### A search of crystals of four elements for a chosen bulk modulus

Calculations with PET-OMat-S in UPET are used, one candidate at a time, to find which of 10 crystals of four elements reaches a bulk modulus of 160.16 GPa, allowing 3.00 GPa. Earlier calculations have already provided the mean nearest-neighbour distance of every candidate, summarised in the table that follows.

| candidate | mean nearest-neighbour distance (Å) |
|---|---|
| Pd2Pt2Si3Ge (Pm) | 2.45 |
| Li2TaAsO6 (P4/m) | 1.97 |
| GaTlFe2Co4 (R-3m) | 2.44 |
| V4Co4Si3Sn (P-43m) | 2.36 |
| VW2MoSi8 (P4/mmm) | 2.58 |
| ScAl2Ga3N6 (P31m) | 1.94 |
| HfV2IrO8 (C2/m) | 1.96 |
| Al2In5Sb2P5 (R3m) | 2.53 |
| Co3Mo3Si2Sn2 (Pm) | 2.37 |
| Zr3TiCo4Sb4 (P-43m) | 2.61 |

For crystals of four elements, earlier calculations indicate that where the mean nearest-neighbour distance is larger, the bulk modulus is mostly lower. This trend steers the search.

The search opens with ScAl2Ga3N6, for which the result is 169.00 GPa. That is too high, so a crystal with a larger mean nearest-neighbour distance is chosen next: Li2TaAsO6, whose mean nearest-neighbour distance is 1.97 Å. It gives 162.15 GPa. The crystal Li2TaAsO6 meets the target with 162.15 GPa, after two runs.